The question was which of 11 crystals that contain nitrogen had a longitudinal speed of sound of 8.81 km/s, within 0.10 km/s. We calculated the longitudinal speed of sound one candidate at a time, with PBEsol in VASP. The mean atomic mass did not need calculating. It was known for all candidates, as follows.

```
candidate   structure  mean atomic mass (u)
Hf2TiCN2         P3m1                    74
BaSrNF            R3m                    64
YScN2          P4/nmm                    40
ZrTiCN         P4/mmm                    41
ZrSiN2O            Cc                    33
Al5B3N8            Pm                    17
Sc2InN3        I4/mmm                    41
TaNbN2             Pc                    75
Mg3Zn3W2N8         Pm                    47
TaNbN2          P-3m1                    75
Mg2SiGeN4          Pc                    26
```

For crystals that contain nitrogen, earlier data linked mean atomic mass and longitudinal speed of sound. A higher mean atomic mass mostly came with a lower longitudinal speed of sound. That guided which candidate we tried.

We started with BaSrNF. It gave 4.07 km/s. Below the target. A crystal with a lower mean atomic mass was needed. We took Al5B3N8 (17 u), which gave 11.23 km/s. From the last two results, a straight line pointed to a mean atomic mass near 33 u. We took ZrSiN2O, whose mean atomic mass was 33 u. It gave 7.41 km/s. A straight line through the last two results put the target at a mean atomic mass of about 27 u. Of the crystals left, Mg2SiGeN4 came nearest, with 26 u. It gave 8.77 km/s. This crystal met the target of 8.81 km/s. The search ended.